Screening crystals of three elements for a specified effective electron mass

The target is an effective electron mass of 0.586 mₑ, within 0.020 mₑ, among 15 crystals of three elements. Calculations with PBEsol in GPAW 26.7.0 were done for one candidate at a time. The minimum direct gap of each candidate is already known from earlier calculations and is listed in the table below.

| candidate | minimum direct gap (eV) |
|---|---|
| Lu2AsN (P3m1) | 0.915 |
| CaCd2P2 (P-3m1) | 0.875 |
| OsAsP (Pmn2_1) | 1.042 |
| CsCdP (P4/nmm) | 0.417 |
| KIO4 (I4_1/a) | 2.214 |
| InBiF4 (Cmmm) | 1.686 |
| Rb4ZrSe4 (P-43m) | 2.650 |
| Na3LiS4 (P-3m1) | 1.244 |
| CsAu2Br3 (Cmcm) | 1.446 |
| ScAl3O6 (R3) | 5.240 |
| Mg3SbP (P3m1) | 0.743 |
| Cd8Te7Se (Pmm2) | 0.546 |
| K6ZnS4 (P6_3mc) | 2.063 |
| Si4Ge3Sn (Pmm2) | 0.329 |
| MgZn5O6 (C2) | 1.004 |

In earlier results for crystals of three elements, the minimum direct gap and the effective electron mass mostly rise together, with a larger minimum direct gap going with a larger effective electron mass, and this guided the choice.

1. First, ScAl3O6 was calculated, and the result is 2.377 mₑ.
2. The value is above the target, so the next candidate has a smaller minimum direct gap. This is Na3LiS4 (1.244 eV), which gives 0.594 mₑ.

As this falls within the tolerance, this crystal is the one sought, and no further crystals were examined.